## Crystals that contain manganese: a search on Fermi velocity

This page tracks a search among 9 crystals that contain manganese. The goal is a Fermi velocity of 7.918 ×10⁵ m/s, give or take 0.200 ×10⁵ m/s. Candidates are calculated one by one with PBE in SIESTA 5.4.2. Structure relaxation was done separately, with PBEsol. The mean atomic mass is already known for every candidate. It is listed below.

| candidate | structure | mean atomic mass (u) |
|---|---|---|
| TiVMnCu | P4mm | 54.3 |
| MnFeCo | Fmm2 | 56.6 |
| MnFeNiPt | Pmmm | 91.1 |
| MnPtSb | half-Heusler | 123.9 |
| MnGaCo2 | Heusler | 60.6 |
| TiVMnNi | P4mm | 53.1 |
| MnPdSb | half-Heusler | 94.4 |
| MnCo | P4/mmm | 56.9 |
| MnAlCd2 | Heusler | 76.7 |

The choice is guided by earlier results for crystals that contain manganese. They show that a higher mean atomic mass mostly comes with a higher Fermi velocity. The search begins with MnFeCo, which gives 2.452 ×10⁵ m/s. This is too low. So we pick a crystal with a higher mean atomic mass: MnPtSb, at 123.9 u. It gives 7.815 ×10⁵ m/s. This crystal meets the target of 7.918 ×10⁵ m/s within the tolerance. We stop here, after two runs.